Screening of point defects in crystals that contain nitrogen by change in volume per atom

One candidate at a time, PET-MAD-S 1.6 calculations in UPET are used to find which of 12 point defects in crystals that contain nitrogen reaches a change in volume per atom of 1.23 %, to within 0.20 %. From earlier calculations, the distance to the site's neighbours is available for every candidate. These values are tabulated below.

```
candidate   crystal structure                      defect  mean distance to neighbours (Å)
Hf2Ti3C2N3                R3m                    16.7% Cl                           2.7064
YSc2InN4               I4/mmm  Sn-doped, cell of 32 atoms                           2.3049
TaNb2CN2                 P3m1   B-doped, cell of 24 atoms                           2.2667
HfTiN2                  P-6m2   W-doped, cell of 36 atoms                           2.1527
Hf2TaNbN4                P3m1   W-doped, cell of 32 atoms                           2.1824
Zr2AlN               P6_3/mmc                       25% O                           2.2940
Nb2WCN2                  P3m1  Cl-doped, cell of 24 atoms                           2.3753
Zr2CN                  P4/mmm                    16.7% Hf                           2.3236
Hf2Ti3CN4                R-3m  Nb-doped, cell of 40 atoms                           2.2055
Ta2W3CN4                P-6m2                     8.33% O                           2.3376
AlGa3P2N2                P3m1  Ge-doped, cell of 32 atoms                           2.3380
TaMoCN                   P3m1                     12.5% B                           2.2530
```

The selection was guided by earlier results for point defects in crystals that contain nitrogen, according to which those with a larger distance to the site's neighbours mostly have a larger change in volume per atom.

The first candidate is W-doped HfTiN2. Its change in volume per atom comes out as −0.12 %.

Too low. Next is TaMoCN with 12.5% B, whose distance to the site's neighbours is larger (2.2530 Å). Result: 0.70 %.

The target corresponds, by a straight line through the two latest results, to a distance to the site's neighbours of about 2.3178 Å. Zr2CN with 16.7% Hf is closest at 2.3236 Å. It gives −0.88 %.

Zr2CN with 16.7% Hf does not follow the rule of thumb: its result moved away from the target. Factors besides the distance to the site's neighbours matter. Search continued. Since the result is too low, Cl-doped Nb2WCN2 follows, its distance to the site's neighbours being larger at 2.3753 Å. It gives 2.98 %.

From a straight line through the latest two points, a distance to the site's neighbours of about 2.3519 Å is expected. Ge-doped AlGa3P2N2 (2.3380 Å) is calculated next: 4.98 %.

The result for Ge-doped AlGa3P2N2 moved away from the target, against the rule of thumb. The distance to the site's neighbours is therefore not all that counts. The search is continued. To bring the value down, Ta2W3CN4 with 8.33% O is calculated (distance to the site's neighbours 2.3376 Å, smaller): 1.37 %.

This result meets the target of 1.23 %, so the crystal sought has been found, after six runs.